Which strain along [001] under uniaxial stress gives RbNaS (P4/nmm) a mean nearest-neighbour distance of 2.925 Å? A deviation of up to 0.001 Å is accepted. The mean nearest-neighbour distance is calculated with LDA in SIESTA 5.4.2. Only -1, -0.5, 0, +0.5 and +1 % are open to calculation.

The first run, at 0 %, gives 2.930 Å. The value so far is too high. Since stretching a crystal usually moves its atoms apart, the next setting is -1 %. It gives 2.920 Å.

A straight line through the last two runs reaches the target near -0.50 %. The nearest available setting is -0.5 %, which gives 2.925 Å. This is within the tolerance. The search ends.